Question: at which pressure does the band gap of H9C11O (P-1) reach 4.446 eV, within 0.010 eV? Calculations with DD-r2SCANH in VASP are used to find out. All calculations start from structures relaxed with rVV10. We can set up runs at 0, 0.5, 1 and 2 GPa and at no other setting.

Run 1, at 0 GPa, yields 4.524 eV.

First run used the outermost setting, and the value was too high. That leaves settings on one side only. Next: 1 GPa, which gives 4.323 eV.

Drawing a straight line through the two latest results points to roughly 0.39 GPa. At 0.5 GPa, the nearest setting, the value is 4.440 eV.

This meets the target of 4.446 eV. Search ends.